**Selection from point defects in crystals that contain boron by maximum gap near the Fermi level**

Which of 10 point defects in crystals that contain boron has a maximum gap near the Fermi level of 2.3 eV, within 0.1 eV? The maximum gap near the Fermi level is calculated for one candidate at a time with LDA in GPAW 26.7.0.

Previously calculated distance to the site's neighbours for each candidate:

\begin{tabular}{lrrr}
\hline
candidate & crystal structure & defect & mean distance to neighbours (Å) \\
\hline
BN & – & Al-doped, sheet, cell of 32 atoms & 1.72 \\
Al3BAs4 & R3m & Ga-doped, cell of 32 atoms & 2.41 \\
Ga5BP6 & P3m1 & S-doped, cell of 36 atoms & 2.39 \\
CuBS2 & I-42d & 25\% Zn & 2.27 \\
BP & zinc blende & S-doped, cell of 54 atoms & 1.96 \\
Al3BN4 & P-43m & Co-doped, cell of 32 atoms & 1.92 \\
B2SbAs & R3m & Ge-doped, cell of 28 atoms & 2.45 \\
B3SbAs2 & Imm2 & Te-doped, cell of 30 atoms & 2.23 \\
AlBAs2 & R3m & S-doped, cell of 28 atoms & 1.99 \\
AlBN2 & – & Si-doped, sheet, cell of 32 atoms & 1.74 \\
\hline
\end{tabular}

For point defects in crystals that contain boron, previous results link a larger distance to the site's neighbours to a smaller maximum gap near the Fermi level in most cases, which informs the next choice.

Run 1 is Al-doped BN. Its maximum gap near the Fermi level is 3.8 eV.

Since the value is above the target, a candidate with a larger distance to the site's neighbours follows: Te-doped B3SbAs2, at 2.23 Å. Result: 0.7 eV.

The straight line through the last two results reaches the target at a distance to the site's neighbours of about 1.97 Å, and S-doped BP (1.96 Å) is closest among those left. It gives 1.1 eV.

Since the value is below the target, a candidate with a smaller distance to the site's neighbours follows: Si-doped AlBN2, at 1.74 Å. Result: 2.3 eV.

This crystal meets the criterion, so no further candidates are checked.